Determination of the biaxial strain in the (100) plane at which KMgAs (P4/nmm) attains a prescribed density

The task is to find the biaxial strain in the (100) plane at which the density of KMgAs (P4/nmm) reaches 2.786 g/cm³, within 0.010 g/cm³. This is answered by calculations with PBE in VASP. Runs are possible at -3, -1.5, 0, +1.5 and +3 %, and at no intermediate or other setting.

The initial calculation at -1.5 % yields 2.856 g/cm³.

It is known that stretching a crystal usually lowers its density. As the value so far is too high, the next setting lies on the side this indicates, and the run at 0 % gives 2.787 g/cm³.

This result is acceptable within the tolerance, which ends the search.